This page tracks a search for the pressure that brings the lattice parameter c of Ti3WSi4 (Pm) to 6.3512 Å within 0.0040 Å, with each run done in MACE 0.3.16 at the MACE-MPA-0 level. The calculations can only be carried out at 0, 2.5, 5 and 7.5 GPa, so the answer has to come from among these settings.

At 0 GPa, the first calculation yields 6.4312 Å. Our current value is too high. Physics points the way here: pressure usually shortens the lattice parameters. Following that, we moved to 5 GPa and obtained 6.3724 Å. A straight line through the last two runs reaches the target at about 6.8 GPa. The nearest available setting is 7.5 GPa, and it gives 6.3490 Å. With that, the result sits within the tolerance of the target, and the search closes after three runs.